# Selection of crystals of three elements by reflectance at 589 nm

The question considered here is which of 12 crystals of three elements has a reflectance at 589 nm of 36.89 %, within 2.00 %. The reflectance at 589 nm is calculated for one candidate at a time with r2SCAN in VASP 6.6.1.

For each of the candidates, the band gap is already known from previous calculations and is shown below.

```
candidate         structure  band gap (eV)
AgGaS2                I-42d           1.54
LaTeO                  Cmce           0.00
TaNbRh6              P4/mmm           0.00
HfPbO3     cubic perovskite           2.93
CuInS2                P-4m2           0.35
TiSnBr6               Fm-3m           1.50
ZnGeO3                  R-3           3.12
MgSiAs2               I-42d           1.52
BaMoO3     cubic perovskite           0.00
ZnCN2                  R-3m           2.51
NaCdF3     cubic perovskite           3.25
ZrV3N4                Pm-3m           0.00
```

The choice follows a trend seen in earlier results for crystals of three elements, in which a larger band gap mostly goes with a lower reflectance at 589 nm.

1. Starting with AgGaS2, one obtains a reflectance at 589 nm of 22.00 %.
2. This is too low, so a crystal with a smaller band gap is taken next: CuInS2, whose band gap is 0.35 eV. It gives 26.21 %.
3. A smaller band gap is called for, as the last value was too low. For LaTeO, with a band gap of 0.00 eV, the calculation gives 37.11 %.

Since this result is within the tolerance, the crystal in question is the one looked for.